A screen of crystals that contain copper by formation energy

Out of 11 crystals that contain copper, which one has a formation energy of −0.35 eV/atom (within 0.05 eV/atom)? To find out, we calculated the formation energy for the candidates one after the other, using r2SCAN in VASP. From earlier calculations we already know the mean nearest-neighbour distance for every candidate. These values are shown here:

| candidate | mean nearest-neighbour distance (Å) |
|---|---|
| CuHgSeS (P3m1) | 2.40 |
| CuAg3Ge2S6 (P1) | 2.29 |
| CuBiNF (P3m1) | 2.03 |
| Ni2CuSn (Heusler) | 2.56 |
| TiCuMo (half-Heusler) | 2.60 |
| InCdCuO3 (P3m1) | 2.20 |
| VCuCl2F (P2/m) | 2.25 |
| Cu7Ir (P4/mmm) | 2.54 |
| CuSn2Pb2 (Ccc2) | 2.82 |
| Cu2HgGeTe4 (Aem2) | 2.59 |
| NiCuPd4Sn2 (Pmmm) | 2.70 |

To pick candidates, we used a trend from earlier results for crystals that contain copper. There, a larger mean nearest-neighbour distance mostly comes with a higher formation energy.

The first candidate is VCuCl2F, and its formation energy comes out as −1.45 eV/atom. The result is too low. NiCuPd4Sn2, with a mean nearest-neighbour distance of 2.70 Å, is a candidate with a larger mean nearest-neighbour distance, and it gives −0.34 eV/atom. This crystal fits the target of −0.35 eV/atom, and the search ends after two runs.